Crystals of space group F222: looking for a chosen maximum zone-centre phonon frequency without LO shift

Here the task is to find, among 11 crystals of space group F222, a crystal whose maximum zone-centre phonon frequency without LO shift is 284 cm⁻¹, with a tolerance of 5 cm⁻¹. Each candidate is calculated separately with MACE-MPA-0, running MACE.

I already know the mean atomic mass of all candidates. Here it is:

```
candidate    mean atomic mass (u)
ZrWSi4                         65
HfWSi4                         79
ScTaGe4                        86
Zn2CuAuSi2                     75
Si3GeSn2                       66
HfMoSi4                        64
TiWSi4                         57
Cd2CuAuSi2                     90
GaIn3Te2Se2                   103
GaIn3Te2S2                     92
TiNbSi2Ge2                     57
```

For crystals of space group F222, I know from earlier results that the maximum zone-centre phonon frequency without LO shift mostly falls as the mean atomic mass rises. Where I need a lower maximum zone-centre phonon frequency without LO shift, I pick a candidate whose mean atomic mass is higher. I start with TiNbSi2Ge2, whose maximum zone-centre phonon frequency without LO shift comes out at 347 cm⁻¹. Since the value lies above the target, I choose a crystal with a higher mean atomic mass. This is Zn2CuAuSi2 (75 u), which gives 340 cm⁻¹. That is too high, so I turn to a crystal with a higher mean atomic mass: Cd2CuAuSi2, at 90 u. It gives 246 cm⁻¹. Drawing a straight line through the two latest points, I expect the target at a mean atomic mass of about 84 u. I take ScTaGe4, at 86 u, the nearest one left, and obtain 283 cm⁻¹. The result lies within the tolerance of the target, which makes this the crystal I wanted.